### Solution: choosing the share of Se replaced by S that gives Y4P2Se3 (P-43m) its wanted formation energy

The task is to find the share of Se replaced by S at which Y4P2Se3 (P-43m) has a formation energy of -1.2166 eV/atom, within 0.0080 eV/atom. The runs use PBE in Quantum ESPRESSO 7.5. At settings other than 0, 33.3, 66.7 and 100 %, no runs are possible.

To begin, 33.3 % is tried, giving -1.2698 eV/atom. One run cannot tell which way raises the value, so the next is at 0 %. It gives -1.2156 eV/atom. That result is close enough to the target of -1.2166 eV/atom, and the search stops after two runs.